Which of the 15 crystals of two elements has a density of 3.1 g/cm³, to within 0.4 g/cm³? The density is calculated for one candidate at a time with PBE in VASP.

The candidates, with their known values of mean atomic mass, are as follows.

```
candidate   structure  mean atomic mass (u)
Sb3As            R-3m                 110.1
NiRu11          P-6m2                  97.5
TiAu          WC type                 122.4
SiSn        CsCl type                  73.4
B6Sb             R-3m                  26.7
Nb2W            P-3m1                 123.2
MgF2             Pbcn                  20.8
TaSe4          P4/mcc                  99.4
CoAg3      Cu3Au type                  95.6
FePt        CsCl type                 125.5
GaAs             R-3m                  72.3
Nb6C5            C2/m                  56.1
W2C             P-31m                 126.6
FeMo7           Im-3m                  90.9
ZrZn3           Fm-3m                  71.8
```

The search draws on a trend seen in earlier results for crystals of two elements, where a higher mean atomic mass mostly comes with a higher density.

The first candidate is W2C, with a calculated density of 16.6 g/cm³. As the value exceeds the target, a crystal with a lower mean atomic mass is chosen next. This is MgF2, at 20.8 u, and the result is 3.1 g/cm³. This is the crystal the search was looking for, so it ends here.